Finding the biaxial strain in the (001) plane that gives ZnCd2Te3 (I-4m2) a chosen density

At which biaxial strain in the (001) plane does the density of ZnCd2Te3 (I-4m2) come to 5.528 g/cm³, within 0.007 g/cm³? This is answered with PW91 in SIESTA. The available runs are limited to -3, -2, -1 and 0 %.

The first setting is -2 %. It gives 5.480 g/cm³. The next run uses -3 % and gives 5.533 g/cm³. This choice follows from the last result, which was too low, and from the fact that stretching a crystal usually lowers its density. This is within the tolerance. The search ends here.